# Share of Sn replaced by Si required for a given density of HfSn3O8 (Pmmm)

For HfSn3O8 (Pmmm), the share of Sn replaced by Si is adjusted until the calculated density lies within 0.1 g/cm³ of 6.6 g/cm³. All runs use PBEsol in VASP 6.6.1. The set of permitted settings is restricted to 0, 33.3, 66.7 and 100 %.

The search begins at 100 %, where the value obtained is 5.9 g/cm³.

With 33.3 %, the next run gives 7.0 g/cm³. This setting was chosen because the first run, made at the outermost available setting, gave a value below the target, which leaves settings on one side only.

Assuming a straight line through the last two results, the target lies near 58 %. The run is made at the closest available setting, 66.7 %, and gives 6.6 g/cm³.

With this result the target of 6.6 g/cm³ is reached within the tolerance, and the search stops.